Tuning the band gap of CsRbHfF6 (P3m1) by strain along [11-20] under uniaxial stress

Goal: a band gap of 7.03 eV for CsRbHfF6 (P3m1), within 0.01 eV, set by strain along [11-20] under uniaxial stress. All runs are PBE calculations in Quantum ESPRESSO. The answer must come from runs at 0, +1, +2 and +3 %, since these are the only settings that can be computed.

At 0 %, the result is 7.09 eV. The first run already used a setting at the end of the range, and its value came out too high. That leaves only the settings on one side of it, so the next run uses +2 %. It gives 7.03 eV. This meets the target: +2 % gives 7.03 eV, after two runs.